**TaNbAsP (Imm2): finding the biaxial strain in the (001) plane for a given volume per atom**

The volume per atom of TaNbAsP (Imm2) is to be brought to 16.94 Å³, within 0.03 Å³, by choosing the biaxial strain in the (001) plane. Each run is an r2SCAN calculation in VASP 6.6.1. Only -1.5, -0.75, 0, +0.75 and +1.5 % may be used as settings for the runs.

We start at +0.75 % and obtain 16.80 Å³.

At present the value is too low. It is known that stretching a crystal usually gives it more volume, so the search moves to +1.5 %. This gives 16.94 Å³. That is close enough to the target, so we stop here.